**Target minimum direct gap of Na2Se (antifluorite) and the corresponding thickness of a film with (110) faces**

A minimum direct gap of 2.23 eV, within 0.02 eV, was sought for Na2Se (antifluorite) by varying the thickness of a film with (110) faces. All runs were performed with PBE in SIESTA. No settings other than 4.8, 9.7, 14.5 and 19.4 Å can be used in the calculations.

A first run was made at 4.8 Å and gave 2.45 eV.

Since the first run, at the outermost setting, gave too high a value, only one direction was left open. Accordingly, 14.5 Å was examined next, and 2.14 eV was obtained.

The results at 4.8 Å and 14.5 Å bracket the target. At 9.7 Å, between them, 2.23 eV was obtained.

With this, the target was reached to within the tolerance after three runs in total.

A complete list of the runs, arranged in order of execution, is given in the following table.

```
thickness (Å)	minimum direct gap (eV)
4.8	2.45
14.5	2.14
9.7	2.23
```